The lattice parameter c of Si3SnO8 (C2/m) as a function of share of Si replaced by Ge: work so far

For Si3SnO8 (C2/m), the task is to tune the share of Si replaced by Ge until the lattice parameter c is 4.5326 Å, within 0.0080 Å. Each setting is calculated with PBEsol in VASP 6.6.1. The available settings are 0, 33.3, 66.7 and 100 %, and any answer must come from this list.

The search begins at 66.7 %, with a result of 4.4746 Å. The value is below the target. With only one point we cannot yet see the direction, so the next run was at 33.3 %, giving 4.4264 Å. The value moved the wrong way, so the next setting is 100 %, on the other side, with a result of 4.5281 Å. This result is inside the tolerance, so the search is complete.